Dependence of the mean nearest-neighbour distance of TiFe (CsCl type) on pressure

For TiFe (CsCl type), the pressure was sought at which the mean nearest-neighbour distance equalled 2.5506 Å to within 0.0020 Å. The mean nearest-neighbour distance was calculated with MACE-MPA-0 using MACE 0.3.16. Runs were possible only at the following settings: 0, 2, 4 and 8 GPa.

The initial setting was 0 GPa, for which 2.5595 Å was obtained. The current value was too high, and because pressure usually brings the atoms closer together, the search turned to the side this implied. At 2 GPa the result was 2.5499 Å. This value satisfied the tolerance set for the target, and the search finished after two runs in total. From interpolation between the results, the value of 2.5506 Å itself would be obtained at roughly 1.85 GPa.